**A search for a set band gap across crystals that contain aluminium**

Among 9 crystals that contain aluminium, we look for one whose band gap equals 2.45 eV within 0.10 eV. VASP 6.6.1 calculates the band gap at the PBEsol0 level for one candidate at a time. The crystal structures come from an earlier relaxation with PBEsol.

The mean atomic mass is known beforehand for each candidate:

| candidate | structure | mean atomic mass (u) |
|---|---|---|
| Al8Sb7As | Fmm2 | 71.44 |
| ScAlO3 | R3c | 23.99 |
| AlGa3AsP3 | Amm2 | 50.50 |
| YAlInN3 | P3m1 | 45.45 |
| Al2In6Sb7As | Cm | 104.38 |
| ScAl2GaN4 | P-42m | 28.08 |
| YAl2InN4 | Pmm2 | 39.21 |
| Al5SbAs2P2 | I-4m2 | 46.85 |
| YSc2AlN4 | R3m | 32.73 |

Within crystals that contain aluminium, a higher mean atomic mass mostly means a smaller band gap, as earlier results show. This trend steers the selection.

The first calculation, for Al2In6Sb7As, returns a band gap of 1.37 eV.

The value undershoots, so we select Al8Sb7As, whose mean atomic mass of 71.44 u is lower. This gives 2.38 eV.

That result matches the target within the tolerance, and this crystal is the one the search looks for.